# Selection from crystals that contain tungsten by bulk modulus

From 8 crystals that contain tungsten, a crystal with a bulk modulus of 46 GPa, within 1 GPa, is to be found. Candidates are calculated singly with rev-vdW-DF2 in Quantum ESPRESSO.

Values of mean nearest-neighbour distance already calculated for the candidates are collected in the following table.

| candidate | structure | mean nearest-neighbour distance (Å) |
|---|---|---|
| TaWTe4 | P-6m2 | 2.776 |
| WS2 | R3m | 2.417 |
| W3Se5S | Cm | 2.487 |
| WMoSe4 | P-6m2 | 2.536 |
| WTe2 | R3m | 2.743 |
| WSe2 | R3m | 2.544 |
| WS2 | Pa-3 | 2.421 |
| WMoTe2Se2 | P-6m2 | 2.646 |

Among crystals that contain tungsten, a larger mean nearest-neighbour distance has mostly been found together with a lower bulk modulus in earlier calculations, and the search is guided accordingly.

TaWTe4 is calculated first, giving 37 GPa. Since the value is too low, WTe2 is calculated next for its smaller mean nearest-neighbour distance of 2.743 Å. The result is 40 GPa. The linear estimate based on the last two results is a mean nearest-neighbour distance of 2.677 Å. WMoTe2Se2, with 2.646 Å, is the closest candidate left, and 47 GPa is obtained. With three runs made in total, this crystal is identified as the one sought.